Calculations with PBEsol in VASP 6.6.1 are used to find which of 12 films that contain selenium reaches an ionisation energy of 4.6 eV, within 0.1 eV. We go through the candidates one by one. Earlier calculations give the mean nearest-neighbour distance of each candidate. The table below lists these values.

<table>
<tr><th>candidate</th><th>crystal structure</th><th>film</th><th>mean nearest-neighbour distance (Å)</th></tr>
<tr><td>ScTlSe2(11-20)</td><td>R-3m</td><td>5.8 Å</td><td>2.735</td></tr>
<tr><td>ZnCdTeSe(11-20)</td><td>R3m</td><td>6.4 Å</td><td>2.499</td></tr>
<tr><td>MgZn2Se3(11-20)</td><td>P3m1</td><td>6.1 Å</td><td>2.419</td></tr>
<tr><td>MgZn3CdSe5(11-20)</td><td>R3m</td><td>4.1 Å</td><td>2.403</td></tr>
<tr><td>MgCd2Te2Se(11-20)</td><td>P3m1</td><td>6.7 Å</td><td>2.662</td></tr>
<tr><td>Cd4Te2SeS(11-20)</td><td>R3m</td><td>11.0 Å</td><td>2.630</td></tr>
<tr><td>Cd2HgSeS2(11-20)</td><td>P3m1</td><td>8.4 Å</td><td>2.504</td></tr>
<tr><td>Mg2SeS(110)</td><td>P4/mmm</td><td>8.0 Å</td><td>2.594</td></tr>
<tr><td>SrMgSe2(110)</td><td>P4/mmm</td><td>8.9 Å</td><td>2.794</td></tr>
<tr><td>Pb3TeSe2(001)</td><td>Immm</td><td>13.2 Å</td><td>2.930</td></tr>
<tr><td>CdSeO4(100)</td><td>Pmn2_1</td><td>6.6 Å</td><td>1.756</td></tr>
<tr><td>Hg4TeSeS2(010)</td><td>Cm</td><td>10.8 Å</td><td>2.556</td></tr>
</table>

We can make use of earlier results for films that contain selenium. In those, the mean nearest-neighbour distance and the ionisation energy mostly move in opposite directions, so a larger mean nearest-neighbour distance points to a lower ionisation energy. Our first calculation is for Mg2SeS(110). The ionisation energy is 5.5 eV. Too high. To bring the value down, we move to a larger mean nearest-neighbour distance. The next candidate is Pb3TeSe2(001) with 2.930 Å, and it gives 4.6 eV. This crystal meets the target of 4.6 eV. The search took two runs.